**The substitution energy of bromine-doped crystals: picking a crystal that meets a target**

We are looking for a substitution energy of 0.473 eV, within 0.100 eV, among 14 bromine-doped crystals. The substitution energy is calculated for one crystal at a time, with SevenNet-l3i5 in SevenNet 0.13.0. From earlier calculations we already know the distance to the site's neighbours of every candidate:

```
candidate    crystal structure                             defect  mean distance to neighbours (Å)
GeBi2Te2S2                   –  Br-doped, sheet, cell of 28 atoms                             3.18
LiTaO3                    Cmcm         Br-doped, cell of 30 atoms                             2.72
InAuTe2                    R3m         Br-doped, cell of 28 atoms                             3.27
Cd6Te2Se3S                P3m1         Br-doped, cell of 36 atoms                             2.92
SiO2                    P6_322         Br-doped, cell of 36 atoms                             2.40
LiGaS2                   P-3m1         Br-doped, cell of 36 atoms                             2.80
Ge4Te3Se                    Pm         Br-doped, cell of 32 atoms                             2.87
CdS2                      Pa-3         Br-doped, cell of 24 atoms                             2.78
Ag2HgGeTe3S                 Cm         Br-doped, cell of 32 atoms                             2.98
CaTe                 rock salt         Br-doped, cell of 32 atoms                             3.27
ZnCd5Te5Se                P3m1         Br-doped, cell of 36 atoms                             3.01
RuO2                  P4_2/mnm         Br-doped, cell of 24 atoms                             2.27
Ga2Ag2TeS3                  C2         Br-doped, cell of 32 atoms                             2.85
LaTe                 rock salt         Br-doped, cell of 32 atoms                             3.15
```

To choose the next candidate, we use a trend from earlier results for bromine-doped crystals: where the distance to the site's neighbours is larger, the substitution energy is mostly lower.

1. We start with Br-doped InAuTe2, which gives −0.090 eV.
2. Since the result is too low, Br-doped GeBi2Te2S2 comes next. Its distance to the site's neighbours of 3.18 Å is smaller. The calculation gives −0.043 eV.
3. Being below the target, the result points to a smaller distance to the site's neighbours. For Br-doped LaTe (distance to the site's neighbours 3.15 Å), the calculation gave 0.427 eV.

So this crystal is the one we were looking for.